Problem: find the biaxial strain in the (001) plane for which the density of W3Mo (Fm-3m) equals 17.44 g/cm³ within a tolerance of 0.04 g/cm³. Calculations use PBEsol in VASP. Consider only -2, -1, 0, +1 and +2 %, since runs at any other setting are not possible here.

A first calculation at 0 % gives 17.21 g/cm³. The current result is too low. It is known that stretching a crystal usually lowers its density. The search therefore moves to -2 %, which gives 17.64 g/cm³. Drawing a straight line through the last two results puts the target near -1.1 %. The closest setting available is -1 %. It gives 17.42 g/cm³. The tolerance is satisfied, and the search is complete.